Using VASP 6.6.1 with HSE06, we look for the thickness of a film with (11-20) faces at which the band gap of ZnCdHgSe3 (P3m1) comes to 2.05 eV, to within 0.04 eV. All crystal structures had been relaxed with PBEsol before these calculations. Runs are possible only at 4.2, 6.3, 8.4 and 10.5 Å.

With 10.5 Å as the starting point, the value is 1.87 eV.

Starting from an extreme setting gave a value that was too low. That leaves settings on one side only, and 8.4 Å comes next, with a result of 2.05 eV. The target of 2.05 eV is met within the tolerance, and the search is complete after two runs.